The search looks among 9 crystals of space group Imm2 for one with a mean nearest-neighbour distance of 2.350 Å, to within 0.020 Å. Candidates are calculated one after the other with PET-OMat-S+D3(BJ) in UPET 0.3.1. Below, each candidate is listed with its mean atomic mass, which is known beforehand.

```
candidate,mean atomic mass (u)
Al6GaAs6P,51
Al2GaAs3,58
Zn2CdS3,57
Al5B2P7,27
ScAlGaN3,31
AlB7As8,44
Al2InP2N,41
ZrHfTi2O8,41
CdHg2Te3,149
```

Earlier results for crystals of space group Imm2 show that those with a higher mean atomic mass mostly have a larger mean nearest-neighbour distance. This guides the choice of the next candidate. Starting with ZrHfTi2O8, the mean nearest-neighbour distance comes out at 1.977 Å. That is too low, so a crystal with a higher mean atomic mass comes next: Zn2CdS3, whose mean atomic mass is 57 u. It gives 2.362 Å. This is the crystal the search was looking for, found after two runs.